Setting the volume per atom of GaInSbP (Pmm2) through the biaxial strain in the (001) plane

The task is set for GaInSbP (Pmm2). At which biaxial strain in the (001) plane does its volume per atom come to 27.87 Å³, within 0.04 Å³? Calculations with PBE in VASP 6.6.1 are used to answer this. Calculations can be carried out at -2.4, -1.6, -0.8 and 0 %, and at no other settings.

The search is started at 0 %. The result is 28.11 Å³. The present value is too high. The side to search is set by a known relation: stretching a crystal usually gives it more volume. Accordingly -0.8 % is used. It yields 27.87 Å³. With this, the tolerance is met after two runs. No further runs are made.